For Nb2Co3Ru3 (P-4m2), the strain along [100] under uniaxial stress is varied until the uniaxial stress reaches -2.0 GPa within 0.2 GPa. Each run is a PBEsol calculation in VASP. The data set covers -1, -0.5, +0.5 and +1 % and no intermediate settings.

Starting at +1 % gives a value of 2.0 GPa. It is known that more stretching needs more tensile stress. With the current value too high, the next setting is +0.5 %, and it gives 1.0 GPa. Following a straight line through the last two points, the target should be reached near -1.00 %. At -1 %, the closest available setting, the result is -1.9 GPa. With the target of -2.0 GPa met within the tolerance, the search ends.